For Sc5Al2N7 (R-3m), the aim is a band gap of 0.318 eV, within 0.007 eV, and the strain along [0001] under uniaxial stress needed for it is sought through calculations with PBEsol in CP2K. The crystal structures had been relaxed with PBE before these calculations. Runs could be performed at -1, 0, +1 and +2 % and at no other settings.

The first run, at 0 %, gives 0.218 eV.

This is too low, and one run does not show which way to go, so a second run is made at +1 %. It gives 0.267 eV.

On a straight line through the two latest results, the target falls at about +2.0 %, and the run at +2 %, the nearest available setting, gives 0.315 eV.

Since this is within the tolerance of the target value, the search was complete after three runs.